Tuning ScInN2 (P4/mmm) to a wanted mean nearest-neighbour distance by varying the pressure

To find the pressure that brings the mean nearest-neighbour distance of ScInN2 (P4/mmm) to 2.245 Å (within 0.004 Å), I ran a series of PBEsol calculations with VASP 6.6.1. You can't pick an arbitrary value here. Runs are possible only at 0, 3, 6 and 12 GPa.

The run at 0 GPa is the starting point, and it yields 2.277 Å. At this point the result is too high. The physics helps here: pressure usually brings the atoms closer together. So 6 GPa is the sensible next step, and it returns 2.256 Å. Fitting a straight line to the last two runs suggests 9.1 GPa. The closest setting on offer is 12 GPa, and the result is 2.237 Å. So the search finishes without a setting that works. The target 2.245 Å lies between the values for the adjacent settings 6 GPa and 12 GPa, and neither is within tolerance. 12 GPa is the nearer of the two at 2.237 Å. Drawing a straight line between them gives an estimate of about 9.5 GPa.